### Tuning the formation energy of ReWS4 (single layer) by share of S replaced by Se

For ReWS4 (single layer), the share of S replaced by Se is sought at which the formation energy equals −0.52 eV/atom within a tolerance of 0.01 eV/atom. The calculations use r2SCAN in VASP 6.6.1. At settings other than 0, 25, 50, 75 and 100 %, no runs could be done.

The calculation at 100 % serves as a starting point and gives −0.36 eV/atom. The first run was made at one end of the available range of settings, and its value was too high. Only settings on one side therefore remain, and the next run, at 50 %, gives −0.48 eV/atom. By a linear estimate based on the last two runs, the target lies at about 33 %. The next run is therefore at 25 %, with the result −0.55 eV/atom. The target of −0.52 eV/atom falls between the results for 25 % and 50 %, two adjacent settings, and outside the tolerance of both. The result for 25 %, −0.55 eV/atom, is the closer. Connecting the two results by a straight line gives about 36 % as the point where the target is reached.